The question here is at which biaxial strain in the (11-20) plane the density of ZnGeO3 (R-3) comes within 0.010 g/cm³ of 6.368 g/cm³. I answered it with PET-MAD-S 1.6 calculations in UPET 0.3.1. The answer has to come from runs at -2.25, -1.5, -0.75 and 0 %, as I cannot run at any other setting.

I started at 0 %, which gives 6.266 g/cm³.

The current value is too low. From physics, stretching a crystal usually lowers its density. The next setting is therefore −1.5 %, and there the value is 6.390 g/cm³.

The target lies between the results at −1.5 % and 0 %, so I ran −0.75 %, which lies between them. It gives 6.328 g/cm³.

I stopped without a setting that matches. The target, 6.368 g/cm³, falls between the results at −1.5 % and −0.75 %, which are adjacent, and neither is close enough. The nearest result belongs to −1.5 % and is 6.390 g/cm³. Joining the two results by a straight line, I estimate that 6.368 g/cm³ would be reached at about −1.23 %.